### Screening crystals of four elements for a target longitudinal speed of sound

The task was to identify which of 16 crystals of four elements has a longitudinal speed of sound of 4.3 km/s within 0.1 km/s. The longitudinal speed of sound was computed successively for individual candidates with PBEsol in VASP 6.6.1.

For all candidates, the mean atomic mass is known in advance, as listed below.

```
candidate    structure  mean atomic mass (u)
Sr2ZrSnO6       P4/mmm                 48.12
ScAl2In3N6        P31m                 43.95
BPS3O               P1                 25.66
AlGa2SbP2        I-4m2                 58.36
Ga2CuAgSe4         I-4                 78.34
SrAlGeH           P3m1                 47.06
AlGaAsP     I2_12_12_1                 50.65
Ga2CuPS2         I-4m2                 49.68
AlIn2SbP2         P3m1                 73.39
LuYPt2Sb2        P-4m2                149.59
AlIn5As5P         Pmm2                 83.89
CsGeI2F         P4/mmm                 95.67
KLiTa2O6            R3                 50.39
MgZn3Ge2O8        R-3m                 35.26
Mg6TeSe3S2        P3m1                 47.87
Mg3PbSe2S2        Cmmm                 62.77
```

Among crystals of four elements, a higher mean atomic mass has mostly been found together with a lower longitudinal speed of sound in earlier results, and the selection of candidates was guided accordingly. For AlGaAsP, the first candidate, the calculation yields 5.9 km/s. Since the result is too high, AlIn5As5P, whose mean atomic mass is higher at 83.89 u, was calculated next, giving 4.3 km/s. The target is met by AlIn5As5P, which gives 4.3 km/s.